The biaxial strain in the (001) plane is varied until the density of InAs (zinc blende) lies within 0.008 g/cm³ of 5.648 g/cm³. The density is obtained with revPBE+D3(BJ) in CP2K 2026.2. Only the settings -3, -2, -1 and 0 % are available for calculation.

At 0 %, the first run yields 5.553 g/cm³. The last result was too low. The relevant physical fact is that stretching a crystal usually lowers its density. Accordingly, −2 % was chosen next. This run gave 5.652 g/cm³. This run at −2 % gives 5.652 g/cm³, which meets the target of 5.648 g/cm³. The search took two runs.